The search covers 10 crystals of space group P4/mmm, of which one with a mean nearest-neighbour distance of 2.697 Å, to within 0.030 Å, is required. Each candidate is calculated individually with optB88-vdW in VASP 6.6.1. The following table lists the candidates together with their known mean atomic mass.

```json
[
  {"candidate": "NbIr", "mean atomic mass (u)": 142.56},
  {"candidate": "TaCrN2", "mean atomic mass (u)": 65.24},
  {"candidate": "Sn4TeSe2S", "mean atomic mass (u)": 99.06},
  {"candidate": "AlW", "mean atomic mass (u)": 105.41},
  {"candidate": "GaNi5P", "mean atomic mass (u)": 56.31},
  {"candidate": "In2CuIr", "mean atomic mass (u)": 121.35},
  {"candidate": "CdPbF4", "mean atomic mass (u)": 65.93},
  {"candidate": "CuPd2Sn", "mean atomic mass (u)": 98.77},
  {"candidate": "GaPb2SbO6", "mean atomic mass (u)": 70.19},
  {"candidate": "TaCo2Ir", "mean atomic mass (u)": 122.76}
]
```

The choice is guided by a trend in earlier results for crystals of space group P4/mmm: those with a higher mean atomic mass mostly show a larger mean nearest-neighbour distance.

1. The search begins with TaCrN2, whose mean nearest-neighbour distance is calculated to be 2.133 Å.
2. This result is too low, so a crystal with a higher mean atomic mass is taken next: In2CuIr, with a mean atomic mass of 121.35 u. It gives 2.835 Å.
3. A straight line through the preceding two results meets the target at a mean atomic mass of approximately 110.32 u. The candidate closest to this is AlW, with 105.41 u, and it yields 2.711 Å.

With this value, the crystal meets the target of 2.697 Å and the search is complete after three runs.